Question: at which biaxial strain in the (001) plane does the density of FeCoB2 (Pmc2_1) reach 7.572 g/cm³, within 0.010 g/cm³? The answer is obtained from PBEsol calculations in VASP. Calculations are available only at -3.6, -2.4, -1.2 and 0 %.

The search begins at 0 % with a result of 7.428 g/cm³. The result is too low. The next setting, −2.4 %, was taken on the side indicated by the fact that stretching a crystal usually lowers its density. It gave 7.573 g/cm³. This meets the target within the tolerance. No further runs were made.